# Exercise: screening crystals that contain aluminium for a target band gap

Problem: which of 15 crystals that contain aluminium has a band gap of 1.5 eV, within 0.1 eV? We calculate the band gap one candidate at a time, with LDA in CP2K 2026.2. Before these calculations, all structures had been relaxed with PBEsol. Each candidate's mean atomic mass is given below. These values are known before the search begins.

| candidate | structure | mean atomic mass (u) |
|---|---|---|
| AlGa3In2N6 | P31m | 45.8 |
| AlGa6InN8 | Pm | 42.0 |
| AlGaHgO4 | R3m | 51.6 |
| Sc2AlBiO6 | R3 | 42.2 |
| AlCu3 | P4/mmm | 54.4 |
| Sc2AlGa2N5 | I-4m2 | 32.6 |
| Al2Ga2SiO8 | C2/m | 26.9 |
| AlGaAg2S4 | I-42m | 55.1 |
| La2AlGaS6 | P4/mmm | 56.7 |
| Al2Ga3Sb3As2 | Cm | 77.8 |
| AlGaO3 | R-3 | 28.9 |
| YAl2Ge2 | P-3m1 | 57.6 |
| AlGa2InO6 | R3 | 37.7 |
| AlInO3 | cubic perovskite | 38.0 |
| Al3InBi3As | Cm | 112.2 |

Earlier results for crystals that contain aluminium show a trend. Those with a higher mean atomic mass mostly have a smaller band gap. We use this to guide the choice. We start with Al2Ga3Sb3As2. The calculation gives 0.3 eV. The last result lies below the target. We pick YAl2Ge2, since its mean atomic mass of 57.6 u is lower. Its result is 0.0 eV. This is unexpected. The result for YAl2Ge2 is further from the target, although its mean atomic mass pointed the other way. Other factors besides the mean atomic mass must matter. We carry on. We are below the target. We therefore move to a lower mean atomic mass. The candidate Sc2AlGa2N5 has 32.6 u and gives 2.2 eV. We draw a straight line through the last two results. It reaches the target near a mean atomic mass of 40.6 u. The closest candidate left is AlGa6InN8 (42.0 u), which gives 1.5 eV. That is close enough to 1.5 eV. This crystal is our answer.